## WGeO4 (Pnna): determination of the biaxial strain in the (010) plane that yields a target strain normal to the plane

The target is a strain normal to the plane of 0.21 % for WGeO4 (Pnna), with an accepted deviation of 0.05 %. The required biaxial strain in the (010) plane is found from a series of PBE calculations in VASP. Only the settings -1, -0.5, +0.5 and +1 % are available for runs.

At +1 %, a value of -0.46 % is obtained in the first run.

So far the result is too low. It is known that a crystal that is stretched in a plane usually gets thinner across it. The search is therefore moved to +0.5 %, and -0.22 % is obtained.

The last two runs are joined by a straight line, which meets the target at roughly -0.40 %. A run at -0.5 %, the nearest available setting, yields 0.22 %.

At -0.5 %, the calculated value of 0.22 % is sufficiently close to the target, so no further runs are needed.

All runs described above are listed in the table below in the order in which they were carried out.

| strain (%) | normal strain (%) |
|---|---|
| 1 | -0.46 |
| 0.5 | -0.22 |
| -0.5 | 0.22 |